Calculations with PET-OMAD-S in UPET serve to determine the share of W replaced by Re at which NbVW2 (P2/m) reaches a lattice parameter c of 5.4258 Å, within 0.0010 Å. The accessible settings are limited to 0, 6.25, 12.5 and 25 %, and no intermediate values can be run.

A first run at 0 % yields 5.4384 Å.

With the first run at the end of the available range and its result too high, all remaining candidates lie on one side. 6.25 % is tried next and gives 5.4324 Å.

Next, a linear estimate through the last two runs gives about 13.1 %, so the run is made at 12.5 %, the nearest available. It gives 5.4263 Å.

The search is complete, since this value is within the tolerance.